The aim here is to find the biaxial strain in the (0001) plane that gives SiGe4SnN8 (R3m) an in-plane stress of 2.497 GPa, within 0.600 GPa. I ran the calculations with PET-OMat-S+D3(BJ) in UPET 0.3.1. The settings are limited to -1, -0.5, +0.5 and +1 %, so any run has to use one of them.

The search began at −0.5 %, with a result of −2.885 GPa. The value so far is too low. Since more stretching needs more tensile stress, I moved to +1 %, which gave 5.278 GPa. Following a straight line through the last two runs leads to about +0.49 %. The nearest available setting, +0.5 %, gave 2.694 GPa. Since this lies within the tolerance, no further runs were needed. The search took three runs in total.